I want to find which of the 11 films with (110) faces that contain gold reaches a surface energy of 0.164 J/m², within 0.040 J/m². To answer this I calculate one candidate at a time with PBE in GPAW.

The candidates and their mean nearest-neighbour distances, taken from earlier calculations, are listed below.

\begin{tabular}{lrrr}
\hline
candidate & crystal structure & film & mean nearest-neighbour distance (Å) \\
\hline
RbKAu2(110) & Heusler & 5.8 Å & 3.37 \\
CrAu4(110) & I4/m & 13.9 Å & 2.84 \\
LuInAu2(110) & Heusler & 4.9 Å & 2.93 \\
Au(110) & fcc & 13.3 Å & 2.89 \\
AuPt(110) & P4/mmm & 8.0 Å & 2.81 \\
KNaAu2(110) & P4/mmm & 8.0 Å & 3.12 \\
ScAuSn(110) & half-Heusler & 4.6 Å & 2.73 \\
MnAlAu2(110) & Heusler & 9.0 Å & 2.76 \\
Ga2Au(110) & antifluorite & 8.8 Å & 2.69 \\
CoAuSi2(110) & Pmc2\_1 & 9.0 Å & 2.31 \\
LaMgAlAu(110) & F-43m & 10.2 Å & 2.94 \\
\hline
\end{tabular}

Earlier results for films with (110) faces that contain gold show that those with a larger mean nearest-neighbour distance mostly have a lower surface energy. This relation guides the choice among the candidates.

For ScAuSn(110), the first candidate, I get 1.110 J/m².

That is too high, so the next candidate should have a larger mean nearest-neighbour distance. I chose RbKAu2(110), whose mean nearest-neighbour distance is 3.37 Å. It gives 0.147 J/m².

This is the crystal I was looking for, so the search ends here.